Which of 11 crystals with the rock-salt structure reaches a lattice parameter a of 4.65 Å, within 0.08 Å? To answer this, the lattice parameter a is computed with PBEsol+D4 in the unnamed code for one candidate at a time.

For all candidates the mean atomic mass is known in advance, as the following table shows.

| candidate | mean atomic mass (u) |
|---|---|
| NbC | 52 |
| SnTe | 123 |
| NiO | 37 |
| SnSe | 99 |
| LaS | 85 |
| LaSe | 109 |
| BaS | 85 |
| FeO | 36 |
| LaTe | 133 |
| CdO | 64 |
| PbS | 120 |

The choice is guided by earlier results for crystals with the rock-salt structure, where the lattice parameter a is mostly larger when the mean atomic mass is higher.

For SnSe, the first crystal calculated, the lattice parameter a is 5.90 Å.

With the last result too high, NiO is chosen next for its lower mean atomic mass of 37 u. Its calculation gives 4.10 Å.

The linear estimate from the last two results is a mean atomic mass of about 56 u. Among those left, NbC lies closest (52 u) and gives 4.44 Å.

Following a straight line through the previous two results, the target should lie at a mean atomic mass near 61 u. Of the crystals not yet calculated, CdO (64 u) is closest, giving 4.67 Å.

Since the result lies within the tolerance around the target of 4.65 Å, this crystal is the one sought, and the search is complete.